### The density of HfSi4GeN8 (R3m) and the biaxial strain in the (10-10) plane needed to reach a given value

We now ask at which biaxial strain in the (10-10) plane the density of HfSi4GeN8 (R3m) reaches 6.20 g/cm³, to within 0.02 g/cm³, and we answer this with calculations using LDA in VASP 6.6.1. In answering this, we are restricted to the settings at which a run can be made, namely -3, -2, -1 and 0 %.

We begin at −3 %, where the calculation yields 6.35 g/cm³. We know that stretching a crystal usually lowers its density. With the current value too high, this points us toward −2 %, and the run there gives 6.26 g/cm³. A linear estimate from the last two runs places the target near −1.3 %. The nearest setting we can use is −1 %, and there the calculation gives 6.17 g/cm³. The neighbouring settings −2 % and −1 % give results on either side of the target of 6.20 g/cm³, yet neither falls within the tolerance. The closer of the two is −1 %, with 6.17 g/cm³, and a straight line between the two results would reach the target at about −1.3 %.

It is helpful to see the whole sequence at once, so the table below gives each run described above in the order in which it was carried out.

```
strain (%)	density (g/cm³)
-3	6.35
-2	6.26
-1	6.17
```